**A worked search: matching a target Young's modulus among crystals of 5 elements**

Here we search 10 crystals of 5 elements for one with a Young's modulus of 70 GPa, with a tolerance of 5 GPa. Each step is a MACE-MPA-0+D3(BJ) calculation in MACE for a single candidate. The table below lists the mean nearest-neighbour distance of each candidate, taken from earlier calculations.

```
candidate       structure  mean nearest-neighbour distance (Å)
BaSrHfTiO6           Pmmm                                2.169
CaLiSnHO4            P2_1                                1.714
Mg3ZnSi2Ge2O12         P1                                1.758
Bi3Sb3Te6Se2S          Cm                                2.996
ZrHf2TiBr4N4         Fmm2                                2.276
AlGa9In2Se3S9        P31m                                2.384
CsRbMnHgF6       P4_2/mmc                                2.350
MgZn2GaInO6            Pm                                1.979
MgZn5Hg2Te4S4          P1                                2.463
NaLiTaNbO6             R3                                1.976
```

Earlier results for crystals of 5 elements show that those with a larger mean nearest-neighbour distance mostly have a lower Young's modulus. We can use this to guide our choice. The first candidate is Bi3Sb3Te6Se2S, and its Young's modulus comes out as 47 GPa. The result is below the target. Following the rule of thumb, we move to a smaller mean nearest-neighbour distance and choose AlGa9In2Se3S9 (2.384 Å), which gives 55 GPa. We are below the target, so we go to ZrHf2TiBr4N4, whose mean nearest-neighbour distance of 2.276 Å is smaller. This gives 73 GPa. This is within the tolerance of the target, so this crystal is the one we were looking for.